# Choice of the biaxial strain in the (001) plane for a prescribed effective hole mass of K2WO4 (C2/m)

At which biaxial strain in the (001) plane does K2WO4 (C2/m) attain an effective hole mass of 3.13 mₑ (tolerance 0.02 mₑ)? This is addressed with PBEsol calculations performed in the unnamed code. Calculations are available only at the following settings: -0.8, 0, +0.8 and +1.6 %.

The search starts at 0 %, giving 3.07 mₑ. This is below the target. A second run at +0.8 % establishes the direction and gives 3.14 mₑ.

This lies within the tolerance, and the search ends. An interpolated value of about +0.686 % corresponds to exactly 3.13 mₑ.